## Screening crystals that contain carbon for a target minimum direct gap

This section searches 14 crystals that contain carbon for a minimum direct gap of 4.21 eV, with a tolerance of 0.10 eV. The minimum direct gap is calculated for each candidate in turn, with r2SCAN in GPAW 26.7.0.

For each candidate, the mean nearest-neighbour distance is already known from earlier calculations:

| candidate | mean nearest-neighbour distance (Å) |
|---|---|
| HfSnC2 (P-4m2) | 2.179 |
| GePbC2 (P-4m2) | 2.080 |
| Si7SnC8 (P3m1) | 1.899 |
| SrC2 (I4/mmm) | 1.763 |
| RbZnCO3F (P-6m2) | 1.723 |
| ZrC (P6_3mc) | 2.216 |
| ScAuC (P6_3mc) | 2.317 |
| TiCO4 (F-43m) | 1.443 |
| CaAs2C (R-3m) | 2.079 |
| MgSc2C2 (P-6m2) | 2.194 |
| GeSiC2 (R3m) | 1.774 |
| TiC (zinc blende) | 2.044 |
| SrP2C (R-3m) | 2.012 |
| Si3SnC2 (P321) | 1.924 |

In earlier results for crystals that contain carbon, mean nearest-neighbour distance and minimum direct gap have mostly moved in opposite directions, a larger mean nearest-neighbour distance going with a smaller minimum direct gap. This helps decide which candidate to try. For the first candidate, TiC, the result is 0.70 eV. To bring the value up, a crystal with a smaller mean nearest-neighbour distance is chosen: RbZnCO3F, at 1.723 Å. It gives 1.71 eV. The result is below the target. The next candidate, TiCO4, has a smaller mean nearest-neighbour distance of 1.443 Å and gives 4.21 eV. This crystal is the one that was looked for, so the search ends after three runs.